# Crystals that contain lead with a desired band gap

The target is a band gap of 2.511 eV within 0.200 eV. Candidates are 12 crystals that contain lead, calculated successively with r2SCAN+rVV10 in the unnamed plane-wave code.

From earlier calculations, the candidates have the following formation energies:

| candidate | structure | formation energy (eV/atom) |
|---|---|---|
| CaWPb2O6 | I4/m | -2.20 |
| BaHf2PbO6 | P4/mmm | -3.25 |
| SrHf2PbO6 | Imm2 | -3.26 |
| SnPbO3 | cubic perovskite | -1.63 |
| SrMgNb2Pb2O9 | P-3m1 | -2.66 |
| K2SnPbCl6 | P4/mmm | -1.61 |
| SiGe4Sn2Pb | Pm | 0.16 |
| NbPb2BiO6 | Amm2 | -1.82 |
| KNaLi6Pb2O8 | P1 | -1.70 |
| Cs2Pb2I3Cl3 | P-4m2 | -1.55 |
| PbSO | P4/nmm | -0.39 |
| SnPb3O | Pm-3m | -0.33 |

Earlier results for crystals that contain lead show that a higher formation energy mostly goes with a smaller band gap, which guides the choice. We start with NbPb2BiO6, whose band gap comes out as 1.855 eV. To raise the result, the next candidate has a lower formation energy: CaWPb2O6 at -2.20 eV/atom, yielding 2.375 eV. This crystal is the one sought, and the search ends.